# Choice of biaxial strain in the (100) plane for a target volume per atom in GaInAsP (Pm)

Problem: at which biaxial strain in the (100) plane does the volume per atom of GaInAsP (Pm) reach 22.9 Å³, within 0.1 Å³? Calculations with LDA in CP2K answer this. The calculations are restricted to the settings -3, -1.5, 0, +1.5 and +3 %.

The search begins at 0 %, where the value is 23.5 Å³.

The value so far is too high. Since stretching a crystal usually gives it more volume, the next run uses -3 %. It gives 22.5 Å³.

A line through the last two points meets the target at about -1.8 %. The run at -1.5 %, the nearest setting, yields 23.0 Å³.

This meets the target 22.9 Å³ within the tolerance. The search ends, having taken three runs.